**Finding the biaxial strain in the (001) plane at which La3InN (Pm-3m) reaches a target volume per atom**

The task is to find the biaxial strain in the (001) plane at which La3InN (Pm-3m) has a volume per atom of 27.2 Å³, to within 0.1 Å³. Calculations with PBEsol, performed in VASP, provide the answer. Runs are available at 0, +1.5, +3 and +4.5 % and at no other settings.

The run at +4.5 % serves as a starting point and gives 27.8 Å³. Because the current value is too high and stretching a crystal usually gives it more volume, the setting is moved accordingly. The run at +1.5 % gives 26.6 Å³. A straight line through the last two runs reaches the target at about +3.0 %. The nearest available setting is +3 %, which gives 27.2 Å³. With this value the target of 27.2 Å³ is met within the tolerance, and the search is finished.